Calculations with PET-OMat-S in UPET 0.3.1 are used to identify which of 12 crystals of space group Pmm2 reaches a Debye temperature of 381.1 K, within 20.0 K. The candidates are treated one at a time. For each candidate, the mean atomic mass is available in advance, as shown here.

```
candidate,mean atomic mass (u)
MnIrB4,48
CuAg2Sn,99
Fe4Ni2PdPt,80
Y2Sc3In3N8,48
NiCuPdSn,87
In4SbAsP2,90
TiMnZnPb,94
TiTa2NbN4,70
Al8As7P,48
NiCuAgSn,87
BaSrAl2Pt2,112
CuAg5Sn2,105
```

Previous results for crystals of space group Pmm2 reveal that the mean atomic mass and the Debye temperature tend to move in opposite directions, those with a higher mean atomic mass mostly having a lower Debye temperature. This helps to narrow the search.

The search starts with MnIrB4, which gives 643.5 K.

Since the value is too high, the next candidate should have a higher mean atomic mass. Fe4Ni2PdPt, with 80 u, gives 375.4 K.

With this value close to 381.1 K, the search has found its crystal after two runs.